For ZrMo3N4 (P-3m1), the aim is a lattice parameter c of 11.4410 Å, within 0.0040 Å, and the pressure needed for it is sought through calculations with PBEsol in the unnamed code. Runs could be performed at 0, 3, 6, 9 and 12 GPa and at no other settings.

To begin with, a run at 0 GPa gives 11.4624 Å. The value so far was too high. Since pressure usually shortens the lattice parameters, the next run moved to 6 GPa, which gave 11.4169 Å. By a linear estimate from the last two runs, the target lies at about 2.8 GPa. At 3 GPa, the nearest setting available, the value is 11.4393 Å. Since this is within the tolerance of the target value, the search was complete after three runs.